Search among 14 crystals of space group Amm2 for a transverse speed of sound of 1.482 km/s, within 0.080 km/s. Each candidate is calculated separately with SevenNet-0, using SevenNet 0.13.0.

For each candidate, the volume per atom is already available from previous calculations:

```json
[
  {"candidate": "Hf3NbO8", "volume per atom (Å³)": 11.220},
  {"candidate": "MnFe3CoNiPt2", "volume per atom (Å³)": 12.537},
  {"candidate": "BaSrHfTiO6", "volume per atom (Å³)": 13.873},
  {"candidate": "Ga4As3P", "volume per atom (Å³)": 22.942},
  {"candidate": "TaW3Mo2", "volume per atom (Å³)": 16.423},
  {"candidate": "In4As3P", "volume per atom (Å³)": 28.680},
  {"candidate": "TaVN2", "volume per atom (Å³)": 10.089},
  {"candidate": "HfTaNbN3", "volume per atom (Å³)": 11.353},
  {"candidate": "Al4As3P", "volume per atom (Å³)": 22.785},
  {"candidate": "Zr2VRu3Si3", "volume per atom (Å³)": 15.342},
  {"candidate": "LiNi3Cu3Sn", "volume per atom (Å³)": 12.499},
  {"candidate": "SrCa5GeSnO2", "volume per atom (Å³)": 22.886},
  {"candidate": "Ga3InSb4", "volume per atom (Å³)": 31.657},
  {"candidate": "Zr3TiSe8", "volume per atom (Å³)": 30.480}
]
```

The choice is guided by earlier results for crystals of space group Amm2: in these, a larger volume per atom mostly comes with a lower transverse speed of sound. For LiNi3Cu3Sn, the first candidate, the calculated transverse speed of sound is 2.141 km/s. Since the value exceeds the target, we move to a larger volume per atom and take TaW3Mo2, whose volume per atom is 16.423 Å³. The result is 1.455 km/s. The tolerance is met, and the search ends with this crystal.